This memo tracks a search: for Si2GeSn3N8 (Cm), what pressure brings the lattice parameter a to 10.33 Å within 0.01 Å? Each run uses PET-OMAD-S in UPET 0.3.1. We can run the calculations at 0, 2.5, 5 and 10 GPa and at no other settings.

Our first run is at 10 GPa. It comes out at 10.22 Å.

So far the result is too low. We know that pressure usually shortens the lattice parameters, so that points to 5 GPa as the next setting. It gives 10.29 Å.

A straight line through the last two runs reaches the target at about 2.1 GPa. The nearest available setting is 2.5 GPa, which gives 10.33 Å.

Close enough to the target of 10.33 Å, so we are done after three runs.

To keep things easy to follow, all runs so far are collected below in the order they were done.

```
pressure (GPa)  a (Å)
10              10.22
5               10.29
2.5             10.33
```